Target effective electron mass among crystals that contain silicon

r2SCAN calculations in VASP, one candidate at a time, seek an effective electron mass of 0.36 mₑ (within 0.07 mₑ) among 11 crystals that contain silicon.

For each candidate, the band gap from earlier calculations is as follows.

| candidate | band gap (eV) |
|---|---|
| Sr4MgCdSi4O14 (P-4) | 4.52 |
| SiGeO4 (Pnc2) | 4.20 |
| Si2GeO6 (C2) | 5.43 |
| HfSi2SnO8 (Immm) | 3.40 |
| ZrHfSi2O8 (Cm) | 4.98 |
| HfSi3PbO9 (P-6c2) | 4.09 |
| Ca2SiSnP4 (I-4) | 1.68 |
| CdAg2SiSe2S2 (C2) | 1.09 |
| SiGe2Sn3N8 (Pm) | 1.46 |
| SiGeSn2O8 (P2) | 2.91 |
| Li2TiSiO5 (P4/nmm) | 3.85 |

Among crystals that contain silicon, those with a larger band gap have mostly had a larger effective electron mass in earlier results, and the choice of candidates follows this.

First candidate: Li2TiSiO5, giving 2.30 mₑ. This is too high, so a crystal with a smaller band gap comes next: CdAg2SiSe2S2, with 1.09 eV. It gives 0.17 mₑ. A straight line through the last two results puts the target at a band gap of about 1.34 eV. Of those left, SiGe2Sn3N8 comes nearest (1.46 eV) and gives 0.21 mₑ. The last two results, joined by a straight line, reach the target at a band gap of about 2.85 eV. Of the remaining crystals, SiGeSn2O8 with 2.91 eV is closest. It gives 0.26 mₑ. The result is too low, so HfSi2SnO8 follows, with a larger band gap of 3.40 eV. It yields 0.37 mₑ. The result is within the tolerance, and this crystal is the one sought.